# PdSi (P2_13): lattice parameter a against share of Si replaced by Ge

For PdSi (P2_13), the lattice parameter a depends on the share of Si replaced by Ge. Using PET-OMAD-S in UPET, we search for the share of Si replaced by Ge that gives 4.82 Å, within 0.01 Å. Consider only 0, 25, 75 and 100 %, since runs at any other setting are not possible here.

We begin at 75 % and obtain 4.93 Å. The value is above the target, and a single point gives no direction. We therefore try 0 %, which gives 4.81 Å. Since this agrees with the target 4.82 Å within the tolerance, the search stops here. The exact value 4.82 Å corresponds, by interpolation between runs, to about 6.3 %.